Task: find the pressure at which the volume per atom of SnO (litharge) reaches 15.6 Å³, within 0.2 Å³. Calculations use r2SCAN+rVV10 in the unnamed plane-wave code. Runs can only be made at the following settings: 0, 4.5, 22.5 and 30 GPa.

Run 1 at 0 GPa: 17.1 Å³. The result so far is too high, and pressure lowers the volume per atom. On that basis the search continues with 22.5 GPa, which returns 13.3 Å³. A straight line through the two latest points meets the target near 8.9 GPa, so 4.5 GPa is chosen. Result: 15.6 Å³. This agrees with the target within tolerance, which ends the search.

The runs described above are listed below in the order in which they were carried out.

| pressure (GPa) | volume per atom (Å³) |
|---|---|
| 0 | 17.1 |
| 22.5 | 13.3 |
| 4.5 | 15.6 |